A target minimum direct gap among crystals of three elements

The search covers 8 crystals of three elements. The target is a minimum direct gap of 4.69 eV with a tolerance of 0.10 eV, and each candidate is calculated singly with AM05 in VASP 6.6.1. Before these calculations, all structures had been relaxed with r2SCAN.

The table below lists the candidates together with their mean atomic mass, which is already known.

```
candidate  structure  mean atomic mass (u)
TlAgSe          Pnma                130.41
MgRh2O4       spinel                 42.02
TlAgTe          Pnma                146.62
CaCO3           Pnma                 20.02
CaWO4         I4_1/a                 47.99
TlAgS           Pnma                114.77
W2MoO9          Cmmm                 50.64
SrAg2O2     I4_1/amd                 67.07
```

In crystals of three elements, the minimum direct gap and the mean atomic mass have mostly varied in opposite directions in earlier results. The search relies on this tendency when choosing candidates.

The search starts with CaWO4, which gives 4.04 eV. The target lies above this value. The next crystal should have a lower mean atomic mass, and CaCO3, at 20.02 u, is chosen. Its result is 4.75 eV. This crystal is therefore the one sought, and the search ends.